Suppose we need the transverse strain of Mn2Ni3Pd3N2 (P4mm) to be 0.61 %, within 0.07 %. We find the strain along [001] under uniaxial stress that achieves this by calculating with SevenNet-l3i5 in SevenNet at one setting after another. Only a fixed set of settings is available for the runs, namely -1.6, -0.8, +0.8 and +1.6 %.

A first run at +1.6 % returns -0.83 %.

The result so far is too low. Since a crystal that is stretched in one direction usually shrinks across it, the next setting should lie on the side that corrects this, so we ran -0.8 %, which gave 0.30 %.

The last two runs define a straight line, and it meets the target at about -1.46 %. Since -1.6 % is the nearest setting we can use, we run there and find 0.63 %.

This result meets the target within the tolerance, so we stopped the search at this point.

The table below lists every run described above, in the order in which it was made.

```
strain (%)	transverse strain (%)
1.6	-0.83
-0.8	0.30
-1.6	0.63
```